Among 9 crystals that contain zinc, one with a minimum direct gap of 1.875 eV, within 0.100 eV, is sought. The minimum direct gap is calculated for one candidate after another with HSE06@PBE in GPAW 26.7.0. All calculations were performed on structures relaxed with PBE. Values of the mean atomic mass are known for all candidates and are summarised below.

```
candidate            mean atomic mass (u)
ZnIn2Se4 (I-42m)                    87.27
ZnSe (wurtzite)                     72.18
BaZnSe2 (P3m1)                      90.16
ZnCdF4 (I4_1/amd)                   42.30
CdZnS2 (I-42d)                      60.48
Zn3Cd3Te4Se2 (P3m1)                100.14
ZnF2 (rutile)                       34.46
MgZnO2 (P-4m2)                      30.42
Mg3ZnO4 (Pm-3m)                     25.29
```

The choice is guided by earlier results for crystals that contain zinc, in which those with a higher mean atomic mass mostly have a smaller minimum direct gap.

ZnF2 is calculated first and yields 5.998 eV. The result exceeds the target, and a candidate with a higher mean atomic mass is therefore chosen, namely Zn3Cd3Te4Se2 (100.14 u). It yields 0.857 eV. With a straight line through the last two results, the target is placed at a mean atomic mass of about 87.13 u. Of the candidates left, ZnIn2Se4 is nearest, at 87.27 u, and the result is 1.583 eV. This is too low, so a crystal with a lower mean atomic mass is taken next: ZnSe, with 72.18 u. It gives 2.153 eV. The search ends without a match. The mean atomic mass of the wanted crystal is placed between 72.18 u and 87.27 u by the results so far and by the rule that guided the search. None of the candidates not yet tried lies in that range. Closest was ZnSe, at 2.153 eV.